At which biaxial strain in the (0001) plane does the volume per atom of Al2SbP (P3m1) come to 23.80 Å³, within a tolerance of 0.08 Å³? This is established through calculations with PBE+D3(BJ) using GPAW 26.7.0. For this purpose, computations are limited to the values -4.5, -3, -1.5 and 0 %.

An initial calculation at −3 % yields 23.25 Å³.

The result so far is too low. The relation that stretching a crystal usually gives it more volume determines the side on which the search continues, and the calculation at 0 % yields 24.35 Å³.

According to a linear estimate from the last two runs, the target lies at about −1.5 %. The calculation is carried out at −1.5 %, the nearest available setting, and produces 23.79 Å³.

This value lies within the tolerance, and the search concludes.